Finding the biaxial strain in the (11-20) plane that gives CdO (wurtzite) a wanted mean nearest-neighbour distance

At which biaxial strain in the (11-20) plane does the mean nearest-neighbour distance of CdO (wurtzite) reach 2.194 Å, within 0.001 Å? We answer this with PBEsol calculations in Quantum ESPRESSO. The choice is limited to -2, -1, 0, +1 and +2 %, the only settings at which runs can be made.

A first run at −2 % gives 2.180 Å. So far the result is too low. We know that stretching a crystal usually moves its atoms apart, so we move to −1 % and get 2.184 Å. The result moved toward the target but did not reach it. Going further, to 0 %, gives 2.189 Å. Draw a straight line through the last two results: it hits the target near +1.0 %. The nearest setting we can use is +1 %, and it gives 2.191 Å. A straight line through the last two runs reaches the target at about +2.5 %. The nearest available setting is +2 %, which gives 2.194 Å. This is within the tolerance, so the search stops here.